Searching crystals of space group P3m1 for a given elastic constant C44

Which of these 11 crystals of space group P3m1 has an elastic constant C44 of 97.6 GPa, within 4.0 GPa? The elastic constant C44 is calculated with MACE-MPA-0 in MACE 0.3.16, one candidate at a time. Here are the candidates together with their volume per atom, as found in earlier calculations.

| candidate | volume per atom (Å³) |
|---|---|
| Ta3Nb5N8 | 10.907 |
| HfVC | 13.489 |
| Ta3W3C4 | 12.266 |
| Co5CuAg6 | 14.811 |
| Fe2CoNi | 11.621 |
| Si5PbC6 | 11.794 |
| Zn4Te2SeS | 25.842 |
| AlGa2SbAs2 | 25.761 |
| ZrTaNb2N4 | 11.114 |
| CuAgPtIr | 15.049 |
| NiPtRuSi6 | 15.062 |

In earlier results for crystals of space group P3m1, the ones with a larger volume per atom mostly had a lower elastic constant C44. This serves as a guide for the search.

The first crystal calculated is Ta3W3C4. Its elastic constant C44 is 82.0 GPa. Too low. Moving to a smaller volume per atom, the next choice is Ta3Nb5N8 (10.907 Å³), which yields 127.2 GPa. The last two results, joined by a straight line, suggest a volume per atom of about 11.797 Å³. Next is therefore Si5PbC6, at 11.794 Å³, the nearest remaining candidate, giving 96.5 GPa. That is close enough to 97.6 GPa, which makes this the crystal the search was after.